**Selection of a crystal with a given effective electron mass from crystals that contain potassium**

An effective electron mass of 0.354 mₑ, within 0.020 mₑ, is looked for among 12 crystals that contain potassium. Candidates are calculated singly with PBE in GPAW.

For reference, minimum direct gap is listed below for all candidates, taken from calculations made earlier.

```
candidate          minimum direct gap (eV)
KScZn2F8 (Cm)                          4.6
KYC4 (C2/m)                            2.6
KHgBr3 (R-3c)                          0.3
KNaPdH4 (I-4m2)                        2.3
KLiCu2Te2 (P-3m1)                      0.8
KLaMgWO6 (F-43m)                       2.6
K2Zn3P2Cl2 (Ima2)                      2.2
Cs3KAg2Bi2 (Pm)                        0.7
KSrCO3F (P-6m2)                        4.1
K2Sn2O3 (R-3m)                         1.2
K3SbS4 (Cmc2_1)                        2.1
KAsO2 (R-3m)                           1.7
```

Among crystals that contain potassium, a larger minimum direct gap has mostly been found together with a larger effective electron mass in earlier results. The choice of the next candidate was guided by this.

A first calculation for KYC4 yields 0.778 mₑ. Since the value is too high, a smaller minimum direct gap is looked for. Cs3KAg2Bi2 (0.7 eV) is chosen and gives 0.188 mₑ. Fitting a straight line to the last two results gives a minimum direct gap of about 1.2 eV. So K2Sn2O3 is next, at 1.2 eV. Its result is 0.315 mₑ. The linear estimate from the last two results is a minimum direct gap of about 1.4 eV. The remaining candidate nearest to that is KAsO2, at 1.7 eV, and it gave 0.370 mₑ. This crystal matches the target of 0.354 mₑ within the tolerance and is taken as the result of the search.